Adjusting the band gap of ZrHfO4 (P-4m2) by biaxial strain in the (001) plane

For ZrHfO4 (P-4m2), the task is to locate the biaxial strain in the (001) plane that gives a band gap of 4.714 eV, with a tolerance of 0.020 eV. The runs are done with SCAN in VASP. The crystal structures used here had been relaxed beforehand with PBEsol. We cannot choose the setting freely, because runs are possible only at 0, +0.5, +1 and +1.5 %.

A first calculation at 0 % yields 4.816 eV. Since the first run, made at the end of the range, gave a value that was too high, every setting that could lower it lies on the same side. We take +0.5 % next and find 4.707 eV. This agrees with the target within the tolerance, which concludes the search.